The task: find the pressure that gives CdS (wurtzite) a basal-plane lattice thermal conductivity at 300 K of 9 W/(m K), within 1 W/(m K). We calculate with PET-OMat-S in UPET 0.3.1. We can run the calculation only at 0, 1, 2 and 4 GPa.

We begin with 0 GPa. This gives 15 W/(m K). The first run used a setting at one end of the range and gave a value that is too high. Only settings on one side remain. The next run therefore uses 2 GPa, which gives 12 W/(m K). The last two runs give a linear estimate of about 4.0 GPa. We choose 4 GPa, the closest setting, and find 9 W/(m K). This meets the target of 9 W/(m K). The search ends.